Tuning the maximum atomic spin moment of Au4Ru (R-3m) by biaxial strain in the (0001) plane

Calculations with PBE in VASP 6.6.1 are used to find the biaxial strain in the (0001) plane that gives Au4Ru (R-3m) a maximum atomic spin moment of 1.01 μB, with a tolerance of 0.01 μB. Runs are available at -0.75, 0, +0.75 and +1.5 % and at no intermediate or further settings.

The run at 0 % is the first and gives 0.92 μB.

This is too low. Since one run does not show which direction to go, a second run is made at +1.5 %. It gives 1.01 μB.

This meets the target within the tolerance. The search stops here, with two runs made in total.